The goal is a lattice parameter c of 7.1662 Å, within 0.0030 Å, for ScTaV2Re2 (Imm2). The setting to adjust is the pressure, and each run uses CHGNet 0.3.0 in the chgnet package. Keep in mind that calculations are possible at 0, 4, 8 and 12 GPa only.

The search begins at 0 GPa, which gives 7.2233 Å. So far the result is too high, and it is known that pressure usually shortens the lattice parameters. The search therefore continues with 4 GPa and obtains 7.1807 Å.

Continuing in the same direction, a run at 8 GPa yields 7.1720 Å. Next, a linear estimate from the last two runs gives about 10.7 GPa, so the run is made at 12 GPa. It gives 7.1656 Å. With this, the result is within the tolerance and we stop after four runs.

The table below lists every run described above, in the order in which they were made.

| pressure (GPa) | c (Å) |
|---|---|
| 0 | 7.2233 |
| 4 | 7.1807 |
| 8 | 7.1720 |
| 12 | 7.1656 |